## Screening of crystals of four elements for a target minimum direct gap

Among 14 crystals of four elements, one with a minimum direct gap of 3.0 eV, within 0.1 eV, is to be found. Candidates are calculated one at a time with PBEsol in VASP.

The candidates and their mean nearest-neighbour distance, taken from earlier calculations:

| candidate | structure | mean nearest-neighbour distance (Å) |
|---|---|---|
| CsZrCuN2 | P-4m2 | 2.3124 |
| ZrTiGe2O8 | Immm | 1.9305 |
| HfSiGe4N8 | R3m | 1.9308 |
| AlGaIn2P4 | Pm | 2.3995 |
| La2LuScO6 | Pm | 2.1276 |
| Mg2Zn2Te3S | Cm | 2.5290 |
| SiGeSnN4 | Cm | 1.9028 |
| Pb5TeSe2S2 | I4mm | 2.9147 |
| Rb2YCuCl6 | Fm-3m | 2.7160 |
| Hf2SiGeO8 | P3m1 | 1.7587 |
| CsAuC2N2 | R-3 | 1.6344 |
| Li2TaNbO6 | Fm-3m | 2.1251 |
| Si4GeSnN8 | P1 | 1.7622 |
| TaNbP2O10 | Pm | 1.6986 |

Earlier results for crystals of four elements show that those with a larger mean nearest-neighbour distance mostly have a smaller minimum direct gap. This was used to guide the choice.

The search starts with Hf2SiGeO8, for which a minimum direct gap of 3.8 eV is obtained.

The value lies above the target. A larger mean nearest-neighbour distance is therefore sought, and Li2TaNbO6, at 2.1251 Å, gives 1.9 eV.

A straight line through the last two results puts the target at a mean nearest-neighbour distance of about 1.9130 Å. Of those left, SiGeSnN4 comes nearest (1.9028 Å) and gives 1.1 eV.

Against the rule of thumb, SiGeSnN4 moved the result away from the target. Clearly the mean nearest-neighbour distance is not the only factor, and the search goes on. To bring the result up, Si4GeSnN8 is calculated next, with a smaller mean nearest-neighbour distance of 1.7622 Å. It gives 2.9 eV.

This crystal meets the target. The search was completed in four runs.